This search covers 9 crystals of two elements. It seeks a c-axis phonon-limited resistivity at 300 K of 41 μΩ cm (tolerance 1 μΩ cm) and calculates it with r2SCAN in the unnamed code for one candidate at a time.

Candidates and their Drude plasma energy, known from earlier calculations:

```
candidate       Drude plasma energy (eV)
Pt2Ge (I4/mmm)                     7.126
InAg3 (I4/mmm)                     8.732
PdPt2 (I4/mmm)                     7.656
Pt3W (I4/mmm)                      5.175
TiMo5 (P4/mmm)                     6.457
ScTi5 (P-62m)                      3.035
MoP (WC type)                      5.498
NbMo2 (P4/mmm)                     7.547
RhRu (P4/nmm)                      9.076
```

The choice is guided by earlier results for crystals of two elements: where the Drude plasma energy is higher, the c-axis phonon-limited resistivity at 300 K is mostly lower. The search starts with NbMo2, which gives 5 μΩ cm. That is too low, so a crystal with a lower Drude plasma energy is next: MoP, at 5.498 eV. It gives 9 μΩ cm. Too low, so next is ScTi5, with its lower Drude plasma energy (3.035 eV). It comes out at 69 μΩ cm. Too high. Next comes Pt3W, with a higher Drude plasma energy of 5.175 eV, giving 27 μΩ cm. No match found. The expected Drude plasma energy runs from 3.035 eV to 5.175 eV, based on the results so far and the search rule. No untried candidate lies in this interval. The nearest result was that of Pt3W, at 27 μΩ cm.